We search 9 crystals of three elements for one with a band gap of 0.79 eV, within 0.04 eV. Each candidate is calculated separately with LDA in the unnamed code. All crystal structures had been relaxed with PBE before these calculations.

Known values of the mean atomic mass for the candidates:

```
candidate  structure  mean atomic mass (u)
Co2PdPt         Pmmm                104.84
ZrSi3C4         P3m1                 27.94
AlIn2P3         P3m1                 58.26
AlIn2N3         P3m1                 49.77
Mn5Pt2Re      P4/mmm                106.38
Ti3TaO8         P2/m                 37.71
TiSi3C4         P3m1                 22.52
MnFe2Pt         Pmm2                 90.43
HfSi3C4         P3m1                 38.85
```

Among crystals of three elements, mean atomic mass and band gap mostly move in opposite directions: a higher mean atomic mass tends to mean a smaller band gap. This guides our choice. The first candidate is TiSi3C4. Its band gap comes out as 0.96 eV. Since the result is too high, the next candidate has a higher mean atomic mass: Ti3TaO8, at 37.71 u, giving 0.00 eV. A straight line through the last two results puts the target at a mean atomic mass of about 25.21 u. Of the remaining crystals, ZrSi3C4 comes nearest (27.94 u). It gives 0.82 eV. The result meets the target of 0.79 eV, so this is our crystal.